Problem: at which thickness of a film with (001) faces does the electron affinity of HfO2 (I4_1/amd) reach 2.229 eV, within 0.020 eV? Calculations with PBE in SIESTA answer this. The set of settings for which results can be obtained is limited to 5.3, 7.9, 10.6 and 13.2 Å.

Starting at 7.9 Å gives 2.079 eV.

Since the value is below the target and one run gives no direction, the next run is at 13.2 Å. The result is 2.241 eV. The result lies within the tolerance, and the search stops here, after two runs.